Target minimum optical phonon frequency: a search over crystals of three elements

Among 11 crystals of three elements, which reaches a minimum optical phonon frequency of 39 cm⁻¹ to within 5 cm⁻¹? Calculations with UPET 0.3.1 at the PET-MAD-S 1.6 level, one crystal at a time, decide it. Each candidate with its known mean atomic mass:

\begin{tabular}{lrr}
\hline
candidate & structure & mean atomic mass (u) \\
\hline
Ge3SnPb4 & R3m & 145.7 \\
Al7As6P & R3 & 47.8 \\
CdHgS2 & P4/mmm & 94.3 \\
ScNbMo2 & P2/m & 82.4 \\
Zr6CN3 & R3 & 60.1 \\
Al4PN3 & P3m1 & 22.6 \\
Pb2BrN & R-3m & 127.1 \\
ZrWC2 & Pmm2 & 74.8 \\
Cd6Te5Se & Cm & 116.0 \\
Al4SeS3 & Pm & 35.4 \\
LaRu3Si2 & P6/mmm & 83.0 \\
\hline
\end{tabular}

Earlier results for crystals of three elements show that those with a higher mean atomic mass mostly have a lower minimum optical phonon frequency, which guides the choice.

For ScNbMo2, the first candidate, the result is 146 cm⁻¹.

Since the value is too high, we pick Ge3SnPb4 with its higher mean atomic mass (145.7 u) and obtain 21 cm⁻¹.

By a straight line through the last two results, the target lies at a mean atomic mass of about 136.6 u. The closest remaining crystal, Pb2BrN (127.1 u), gives 52 cm⁻¹.

After three runs, the search stops without a find. Going by the results and the search rule, the mean atomic mass should be between 127.1 u and 145.7 u, and none of the remaining candidates has a value in that range. The closest was Pb2BrN, with 52 cm⁻¹.